My aim was a crystal with an electron affinity of 3.05 eV, within 0.07 eV, chosen from 9 sheets that contain chlorine. I calculated each candidate's electron affinity in turn with HSE06 in Quantum ESPRESSO 7.5. The atomic positions and cells had been relaxed with PBE before I ran these calculations.

Before choosing, it helps to look at the band gap of the candidates, which earlier calculations have already supplied. The table below gathers them.

| candidate | band gap (eV) |
|---|---|
| ZnCl2 | 5.820 |
| MgHgCl4 | 3.709 |
| CrCl3 | 3.736 |
| Hg2Br3Cl | 3.974 |
| Mg2Br3Cl | 5.949 |
| MgZnCl4 | 5.886 |
| CrI2Cl | 2.238 |
| MgCdCl4 | 5.382 |
| MnCl2 | 4.655 |

Earlier results for sheets that contain chlorine show that those with a larger band gap mostly have a smaller electron affinity, and I used this to guide my choice.

I began with MgCdCl4 and got 3.49 eV.

Since the value is too high, I chose Mg2Br3Cl, with a band gap of 5.949 eV, which is larger. The result is 2.23 eV.

The linear estimate from the last two results is a band gap of about 5.580 eV. ZnCl2, with 5.820 eV, is nearest among those left and gives 3.04 eV.

This crystal fits the target of 3.05 eV, and I stopped there after three runs.